Setting the thickness of a film with (010) faces to match a wanted electron affinity for Zn4SeS3 (Cm)

The question here is at which thickness of a film with (010) faces the electron affinity of Zn4SeS3 (Cm) reaches 3.62 eV, within 0.02 eV. We answer it with r2SCAN+rVV10 calculations in VASP. Before these calculations, the crystal structures had been relaxed with PBE. Calculations are possible at 3.9, 5.9, 7.8 and 9.8 Å, and at no other settings.

We start at 5.9 Å and get 3.49 eV. This is too low. To find out which way the value moves, we make a second run at 7.8 Å and get 3.56 eV. The last step went the right way but not far enough, so we go further, to 9.8 Å. It gives 3.62 eV. Since the value is within the tolerance, the workflow stops at this point.

Every run so far appears in the table below, in the order in which it was made.

```
thickness (Å),electron affinity (eV)
5.9,3.49
7.8,3.56
9.8,3.62
```